**Finding the share of Te replaced by S that gives MgTe (wurtzite) a wanted density**

The question here is which share of Te replaced by S gives MgTe (wurtzite) a density of 3.455 g/cm³, within 0.080 g/cm³. We calculate the density with PET-MAD-S 1.6, using UPET. We can only run the calculations at 0, 25, 50, 75 and 100 %.

At 100 %, our first run yields 2.060 g/cm³. I start at one end of the range, and the result falls short. This leaves settings on one side only. With 50 %, the value becomes 3.117 g/cm³. Drawing a straight line through the last two results, we place the target at about 34 %. At 25 %, the nearest setting we can use, the result is 3.473 g/cm³. The result falls within the tolerance, so no further run is needed.